Our goal is a crystal with a work function of 4.63 eV, allowing 0.07 eV either way. There are 8 films with (110) faces that contain mercury to choose from, and each calculation, done with PBEsol in Quantum ESPRESSO 7.5, covers one of them.

Here is the mean nearest-neighbour distance of each candidate, taken from earlier calculations.

```
candidate	crystal structure	film	mean nearest-neighbour distance (Å)
ZnCu2Hg(110)	Pmmm	8.6 Å	2.572
Na2HgSn(110)	F-43m	7.6 Å	3.029
HgRu2Si(110)	P4/mmm	4.1 Å	2.535
CaHg(110)	CsCl type	15.8 Å	3.182
La2CdHg(110)	–	11 Å, Hg at the surface	3.246
Hg3TeS2(110)	–	12 Å, Te at the surface	2.532
Hg(110)	I4/mmm	13.4 Å	3.155
MgHgS2(110)	P4/mmm	8.0 Å	2.620
```

Earlier results for films with (110) faces that contain mercury show that those with a larger mean nearest-neighbour distance mostly have a smaller work function. We use this to guide the choice. First up is Hg(110), with a result of 4.51 eV. Since the result is too low, Na2HgSn(110) comes next. Its mean nearest-neighbour distance of 3.029 Å is smaller. The calculation gives 2.53 eV. Contrary to what we expected, Na2HgSn(110) is further from the target. Clearly, more than the mean nearest-neighbour distance matters. Being below the target, the result points to a smaller mean nearest-neighbour distance. For Hg3TeS2(110) (mean nearest-neighbour distance 2.532 Å), the calculation gave 4.63 eV. This crystal meets the target, and we have found it after three runs.